The question is which of 11 crystals that contain gallium has a shear modulus of 108.0 GPa, within 6.0 GPa. The shear modulus is calculated with PBEsol in VASP 6.6.1, one candidate at a time. For each candidate, the formation energy is known from earlier work. The table lists them.

\begin{tabular}{lrr}
\hline
candidate & structure & formation energy (eV/atom) \\
\hline
ScGaIn2N4 & R-3m & -0.451 \\
Al3GaSb2As2 & Amm2 & -0.223 \\
GaB2N3 & Imm2 & -0.923 \\
Ga2PN & R3m & -0.243 \\
Ga3In2As4P & R3m & -0.252 \\
GaN & R-3m & -0.093 \\
AlGaB2N4 & Amm2 & -0.893 \\
GaIn3Sb4 & Amm2 & -0.071 \\
GaInBP3 & Imm2 & -0.074 \\
GaCu6Sb & Pmm2 & -0.025 \\
LaGa2 & P6/mmm & -0.724 \\
\hline
\end{tabular}

For crystals that contain gallium, previous results suggest that the formation energy and the shear modulus tend to move in opposite directions. So a candidate with a higher formation energy is likely to have a lower shear modulus.

For Al3GaSb2As2, the first one tried, the shear modulus is 33.7 GPa. We are below the target, so I chose ScGaIn2N4, which has a lower formation energy (-0.451 eV/atom). The calculation gives 105.7 GPa. So this crystal is the one, found after two runs.